**Biaxial strain in the (001) plane as a route to a target density in NbCr2MoN2 (P4mm)**

The aim is to find the biaxial strain in the (001) plane at which NbCr2MoN2 (P4mm) has a density of 8.050 g/cm³, within 0.006 g/cm³. Each run is a SevenNet-l3i5 calculation in SevenNet. A run can be set up at -1.5, -1, -0.5 and 0 %, but not at any other setting.

A first run at 0 % gives 7.937 g/cm³. The current result is too low, and stretching a crystal usually lowers its density. The search therefore continues with −0.5 %, which gives 7.974 g/cm³. A straight line through the last two points crosses the target at about −1.53 %. Of the available settings, −1.5 % is nearest. It gives 8.054 g/cm³. This result is close enough to the target, so no further run is needed.